### Determination of the pressure that sets the lattice parameter c of GaTlTeSe (P4mm)

Question: at which pressure does the lattice parameter c of GaTlTeSe (P4mm) reach 8.02 Å, within 0.03 Å? Calculations with PET-OMAD-S in UPET are used to answer it. The settings at which a run can be performed are 0, 2, 4, 6 and 8 GPa, and no intermediate values are available.

A first calculation at 0 GPa gives 8.52 Å.
So far the result is too high. It is known that pressure usually shortens the lattice parameters. The next setting is therefore 4 GPa, and it yields 8.15 Å.
By a linear estimate through the last two points, the target lies at about 5.4 GPa. The next run uses 6 GPa and yields 8.01 Å.
This meets the target of 8.02 Å within the tolerance, and the search is complete after three runs.